**A search of crystals that contain aluminium for a given formation energy**

Which of the 16 crystals that contain aluminium has a formation energy of -0.67 eV/atom? A result within 0.08 eV/atom is accepted, and the formation energy is obtained for each candidate separately from PBE calculations in the unnamed code.

The volume per atom of each candidate is known from earlier calculations and is listed in the table below.

\begin{tabular}{lr}
\hline
candidate & volume per atom (Å³) \\
\hline
ScZr3Al12 (P4mm) & 17.5 \\
Al3CoRu2 (Pmmm) & 13.0 \\
AlGa3In2Sb6 (P3m1) & 32.2 \\
Sr4TaNbAl2O12 (I4/mmm) & 12.3 \\
Al2Ni (I4/mmm) & 13.5 \\
AlGaInAs3 (P3m1) & 25.5 \\
Ti2AlN3 (P6\_3mc) & 11.7 \\
Zr3TiAl3Si (Pm) & 18.1 \\
AlBiO3 (cubic perovskite) & 10.9 \\
Y2ScAl3N6 (C2/m) & 11.1 \\
AlCuO2 (R3m) & 11.5 \\
AlInO3 (R32) & 10.9 \\
AlIn5N6 (Pmm2) & 15.0 \\
V2Al (P4\_2/mnm) & 14.0 \\
AlInO3 (R3m) & 11.2 \\
Al2Pt (I4/mcm) & 16.4 \\
\hline
\end{tabular}

Earlier results for crystals that contain aluminium show a tendency for a larger volume per atom to go with a higher formation energy, and this tendency guides the search.

The first candidate is AlCuO2, and its formation energy is found to be -1.61 eV/atom.

As the result is too low, ScZr3Al12 is taken next, its volume per atom of 17.5 Å³ being larger. The calculation gives -0.48 eV/atom.

A straight-line estimate gives a volume per atom of approximately 16.5 Å³ for the target. Of the candidates left, Al2Pt lies nearest, at 16.4 Å³, and a value of -0.69 eV/atom is found.

This crystal meets the target within the tolerance, and no further candidates are examined after three runs.